The lattice thermal conductivity at 300 K of CaZn2As2 (P-3m1) is to be brought to 7.3 W/(m K), within 0.1 W/(m K), by choosing the pressure. The calculations use UPET 0.3.1 with PET-OMAD-S+D3(BJ). Calculations can be done at 0, 2, 4 and 6 GPa and at no other setting.

A first calculation at 0 GPa yields 5.3 W/(m K). A value that is too low at the outermost setting leaves a single direction open. The search therefore continues with 4 GPa and obtains 6.8 W/(m K). The last two runs, joined by a straight line, point to about 5.3 GPa. At 6 GPa, the nearest setting available, the result is 7.3 W/(m K). The result lies close enough to 7.3 W/(m K), so the search stops after three runs.